LiAlO2 (R-3m): finding the pressure that gives the wanted mean nearest-neighbour distance

Here we look for a pressure that brings the mean nearest-neighbour distance of LiAlO2 (R-3m) to 1.952 Å. The tolerance is 0.001 Å. The runs use PBE+D4 in VASP 6.6.1. The calculations can be done at 0, 1.5, 3 and 4.5 GPa. No other settings are available.

First run: at 0 GPa, we get 1.963 Å.

The last value was too high. Since pressure usually brings the atoms closer together, the right move is toward 3 GPa. The result there is 1.952 Å. Good, that is within the tolerance. No more runs are needed.